Searching among crystals that contain selenium for a target lattice thermal conductivity at 300 K

The task is to find, among 10 crystals that contain selenium, a crystal whose lattice thermal conductivity at 300 K is 8.54 W/(m K), within 0.40 W/(m K). Each candidate is calculated in turn with PBEsol as implemented in VASP. As a starting point, the table below gives the Debye temperature of each candidate, taken from earlier calculations.

```
candidate,structure,elastic Debye temperature (K)
ZnBeSe2,P-4m2,341.4
Rb2Se,antifluorite,139.8
Zn4Se3O,P-43m,285.0
Mg3ZnSe4,P-43m,243.9
Zn2CdSeS2,I-4m2,271.8
NaNbSe2,P6_3/mmc,333.7
BaSe,rock salt,213.4
CsLaSe2,R-3m,195.1
InCuSe2,P3m1,206.8
Li6SeS2,I4/mmm,496.3
```

Earlier results for crystals that contain selenium show a tendency for the lattice thermal conductivity at 300 K to be higher when the Debye temperature is higher. This is used to guide the selection.

For ZnBeSe2, the first candidate, the lattice thermal conductivity at 300 K comes out as 22.92 W/(m K).

This is too high, so a crystal with a lower Debye temperature comes next: CsLaSe2, whose Debye temperature is 195.1 K. It gives 1.93 W/(m K).

From the last two results, a linear estimate suggests a Debye temperature of about 241.2 K. We therefore calculate Mg3ZnSe4, whose Debye temperature of 243.9 K is the closest left, and obtain 12.21 W/(m K).

A linear estimate from the last two results places the target near a Debye temperature of 226.5 K. The closest remaining candidate is BaSe (213.4 K), which yields 8.17 W/(m K).

With this result, the crystal sought has been found, after four runs in total.